## Picking a crystal by its volume per atom from crystals that contain chlorine

Suppose we need a volume per atom of 32.141 Å³, within 0.700 Å³, and have 11 crystals that contain chlorine to choose from. Using HSE06 in VASP 6.6.1, we calculate the volume per atom of one candidate after another.

Here are the candidates with their known mean atomic mass:

```
candidate,mean atomic mass (u)
K2PtCl6 (Fm-3m),54.00
Ba4ClF7 (Pm),59.81
Na2InH4ClO4 (P4/nmm),22.02
Ca4ClF7 (Pm),27.40
Cs2NiBrCl5 (I4mm),64.63
AgHgSCl (Pmma),93.99
Cs2PtCl6 (Fm-3m),74.84
Li6NCl3 (P-3m1),16.20
Rb2PtCl6 (Fm-3m),64.30
Na2BH4ClO4 (P4/nmm),13.36
TlCl (rock salt),119.91
```

Earlier results for crystals that contain chlorine show that those with a higher mean atomic mass mostly have a larger volume per atom. We use this to guide the choice.

We start with K2PtCl6. Its volume per atom comes out as 27.132 Å³.

Too low. We pick a crystal with a higher mean atomic mass, Cs2PtCl6 (74.84 u), and get 32.031 Å³.

This crystal meets the target within the tolerance, and the search ends after two runs.